For Mn2FeCo (P4mm), we searched for the biaxial strain in the (110) plane that brings the strain normal to the plane to -0.92 %, allowing a deviation of 0.10 %, using PBE as implemented in VASP. Runs are available at -1.5, -0.75, +0.75 and +1.5 % and at no other settings.

The first run, at +0.75 %, gives -0.49 %.
The value so far is too high. Since a crystal that is stretched in a plane usually gets thinner across it, the next run moved to +1.5 %, which gave -0.97 %.
That result lies within the tolerance, and no further runs were needed. The search took two runs in total.
By interpolation between the runs, the setting for exactly -0.92 % is about +1.422 %.